We search for the pressure that brings the density of Zr2Ti3N5 (R-3m) to 6.51 g/cm³ within 0.01 g/cm³, using PBEsol in VASP. The available runs cover 0, 1.5, 3, 4.5 and 6 GPa and no settings in between.

Starting at 0 GPa, the result is 6.38 g/cm³.

The current result is too low, and pressure raises the density. The search therefore tries 1.5 GPa next and obtains 6.41 g/cm³.

The linear estimate from the last two runs puts the target near 6.5 GPa. We run the closest setting, 6 GPa, and get 6.51 g/cm³.

This lies within the tolerance around the target of 6.51 g/cm³, so the search stops after three runs.